I searched for the pressure that gives N (Pa-3) a band gap of 6.0 eV, accepting a deviation of 0.1 eV. All runs used rev-vdW-DF2 with VASP. The available settings are limited to 0, 2, 4 and 8 GPa, so the answer has to be taken from among these.

At 0 GPa, the calculation gives 7.1 eV. Since the starting point was an extreme setting and the result was too high, the search can only move in one direction. The next candidate is 4 GPa, and it yields 6.4 eV. Drawing a straight line through the two most recent points puts the target near 6.3 GPa, so the next run is at 8 GPa, the closest setting available, and it yields 6.0 eV. This lies within the tolerance, so the search ends here.